Problem: at which thickness of a film with (110) faces does the mean nearest-neighbour distance of RuSi (CsCl type) reach 2.4658 Å, within 0.0005 Å? I answer this with PET-OMAD-S calculations in UPET 0.3.1. Only the following settings can be computed: 4.2, 8.3, 12.5 and 16.6 Å.

I start at 16.6 Å, which gives 2.4709 Å. Starting from the extreme setting gave a value that is too high, so I move inward to 8.3 Å. The result is 2.4644 Å. Since the results at 8.3 Å and 16.6 Å bracket the target, I run next at 12.5 Å, between the two, and get 2.4656 Å. With this I have met the target of 2.4658 Å after three runs.

I collect all of these runs in the following table, in the order in which I made them.

```
thickness (Å)  mean nearest-neighbour distance (Å)
16.6                                        2.4709
8.3                                         2.4644
12.5                                        2.4656
```